### Screening of crystals that contain oxygen by volume per atom

A volume per atom of 14.87 Å³, within 0.60 Å³, is the target of this search among 11 crystals that contain oxygen. For each candidate, the volume per atom is obtained from a separate r2SCAN+D4 calculation in VASP. The candidates are listed below together with their mean atomic mass, which is known beforehand.

```
candidate,structure,mean atomic mass (u)
BaO,rock salt,77
La2O3,P-3m1,65
SnO2,Pnnm,50
SiO2,rutile,20
SrO,zinc blende,52
BaZrO3,cubic perovskite,55
CO2,I-42d,15
CoO,rock salt,37
MgO,WC type,20
KTaO3,cubic perovskite,54
Al2O3,P-6m2,20
```

Candidates are selected using a trend found in earlier results for crystals that contain oxygen: those with a higher mean atomic mass mostly have a larger volume per atom. The calculation of KTaO3 is carried out first and gives 12.71 Å³. The last result falls short of the target. A candidate with a higher mean atomic mass is therefore calculated: BaZrO3 (55 u), which yields 14.88 Å³. This crystal is therefore accepted as the one looked for, and the search is concluded.